This section looks at the mean nearest-neighbour distance of SrLi2SnS4 (I-42m). We look for the pressure where it equals 2.483 Å, within 0.002 Å. All runs use PBEsol in the unnamed code. Only the following settings are possible for the runs: 0, 1, 2 and 3 GPa.

We begin with a run at 0 GPa. It gives 2.495 Å. It is known that pressure usually brings the atoms closer together. The current value is too high, so the next setting was 2 GPa. This run gave 2.474 Å. Fitting a straight line to the last two runs, we expect the target at about 1.1 GPa. We run at 1 GPa, as close as we can get. The result is 2.484 Å. This result is within the tolerance. The search took three runs in total.